## Screening crystals that contain aluminium by effective hole mass

Task: which of 10 crystals that contain aluminium has an effective hole mass of 2.08 mₑ, within 0.04 mₑ? We calculate the effective hole mass with PBEsol in VASP 6.6.1, one candidate at a time.

Here is the minimum direct gap for each candidate, taken from earlier calculations.

```
candidate          minimum direct gap (eV)
Ga3AlN4 (P-43m)                      2.316
Al5In2Sb7 (I-4m2)                    0.830
Al3BAs2P2 (Pmm2)                     0.568
AlGa7N8 (Cm)                         2.126
AlHO2 (Pnma)                         5.947
Lu2ScAlO6 (C2/m)                     3.813
Y2Sc2Al3N7 (Cm)                      1.399
Sc4AlGaAs6 (P3m1)                    0.833
Al2InN3 (Cm)                         1.619
ScAlAsP (Cc)                         1.380
```

We use a trend from earlier results. In crystals that contain aluminium, a larger minimum direct gap usually comes with a larger effective hole mass. The first candidate is AlGa7N8. The calculation gives 0.53 mₑ. The result is too low. Next comes a crystal with a larger minimum direct gap. We take AlHO2 (5.947 eV) and get 2.06 mₑ. This is the crystal we were looking for.